# Which pressure gives K3LiO2 (Pn-3m) the lattice parameter a we want?

For K3LiO2 (Pn-3m), which pressure gives a lattice parameter a of 5.6964 Å, within 0.0300 Å? I find out by running PBEsol calculations in CP2K. For this exercise, runs are possible at 0, 4, 8, 12 and 16 GPa only.

I begin with 0 GPa, which yields 6.1139 Å. The value so far is too high. Since pressure usually shortens the lattice parameters, I know which side to search on, and I try 8 GPa next. It gives 5.7990 Å.

Drawing a straight line through the last two results, I expect the target near 10.6 GPa. I run the closest available setting, 12 GPa, and get 5.6971 Å. This meets the target of 5.6964 Å within the tolerance, and the search stops.